Which strain along [001] under uniaxial stress brings the minimum direct gap of GaInO3 (Cm) to 2.98 eV, within 0.01 eV? The answer is sought with HSE06@PBE in GPAW. Before these calculations, the crystal structures had been relaxed with PBEsol. Calculations are available only at the following settings: -1.6, -0.8, 0, +0.8 and +1.6 %.

Starting at 0 %, the run gives 2.89 eV.

Since the result is too low and one run cannot tell the direction, a second run follows at −0.8 %. It gives 2.94 eV.

The last two runs, joined by a straight line, point to about −1.44 %. The run at −1.6 %, the nearest setting, gives 2.98 eV.

The result is close enough to the target of 2.98 eV, and the search stops here.

Each run mentioned so far appears in the table below, listed in the order of calculation.

```
strain (%),minimum direct gap (eV)
0,2.89
-0.8,2.94
-1.6,2.98
```